**Searching crystals of space group P4mm for a target density**

This search looks for a density of 5.3 g/cm³, within 0.2 g/cm³, among 14 crystals of space group P4mm. Each candidate is calculated in turn with PBE in Quantum ESPRESSO 7.5.

We list the candidates together with their known mean atomic masses.

| candidate | mean atomic mass (u) |
|---|---|
| ZrSnPb2O6 | 72.03 |
| ZnCoNiSn | 75.43 |
| TaAlCoNi | 81.39 |
| NbAlCoNi | 59.38 |
| NaTi2BiO6 | 42.37 |
| Mn3Co3Pt2 | 91.47 |
| KIn2SbC | 80.50 |
| Sr2HfTiO6 | 49.76 |
| SrCaTi2O6 | 31.94 |
| Mn2Al2GaPb | 73.46 |
| MnBiO3 | 62.38 |
| SrYCuAgO5 | 47.55 |
| Ga2Fe3Co3C | 55.09 |
| Co2NiAg | 71.11 |

Previous results on crystals of space group P4mm indicate that the density is mostly higher where the mean atomic mass is higher. The search relies on this trend.

1. The first candidate is Ga2Fe3Co3C. Its density comes out as 8.2 g/cm³.
2. The result is too high. We therefore pick a crystal with a lower mean atomic mass: NaTi2BiO6, at 42.37 u. It gives 5.3 g/cm³.

It matches 5.3 g/cm³ within the tolerance. The search ends after two runs.